We seek, among 12 crystals of four elements, a crystal whose effective electron mass is 1.679 mₑ, to within 0.060 mₑ. Candidates are calculated one after another with PBEsol+U in VASP. Before these calculations, the structures were relaxed with r2SCAN. Earlier calculations give the minimum direct gap of every candidate. These values are collected in the following table.

```json
[
  {"candidate": "Cd4Pb2Se3S3 (P3m1)", "minimum direct gap (eV)": 1.21},
  {"candidate": "Ti2GeSnO8 (P3)", "minimum direct gap (eV)": 3.68},
  {"candidate": "LuSc2BiO6 (P4/mmm)", "minimum direct gap (eV)": 1.79},
  {"candidate": "HfTiPb2O6 (Amm2)", "minimum direct gap (eV)": 2.79},
  {"candidate": "CaMnSbF (P4/nmm)", "minimum direct gap (eV)": 0.95},
  {"candidate": "Sr2HfTiO6 (Amm2)", "minimum direct gap (eV)": 3.28},
  {"candidate": "Cu2GeTeS2 (Imm2)", "minimum direct gap (eV)": 0.70},
  {"candidate": "MgZnSeS (P3m1)", "minimum direct gap (eV)": 2.08},
  {"candidate": "Si2GePbO8 (P3m1)", "minimum direct gap (eV)": 0.90},
  {"candidate": "Li2MgSnS4 (Pc)", "minimum direct gap (eV)": 2.52},
  {"candidate": "ZnIn4P4S (R3m)", "minimum direct gap (eV)": 0.52},
  {"candidate": "Zn2Cd4Se3S3 (P3m1)", "minimum direct gap (eV)": 0.71}
]
```

For crystals of four elements, previous results link the two properties. A larger minimum direct gap usually comes with a larger effective electron mass. This guides the choice.

1. Starting with ZnIn4P4S, we obtain 0.062 mₑ.
2. Too low a result points to a crystal with a larger minimum direct gap. The choice is Sr2HfTiO6, with 3.28 eV. It yields 1.696 mₑ.

This value is close enough to the target of 1.679 mₑ. The search among the crystals ends here.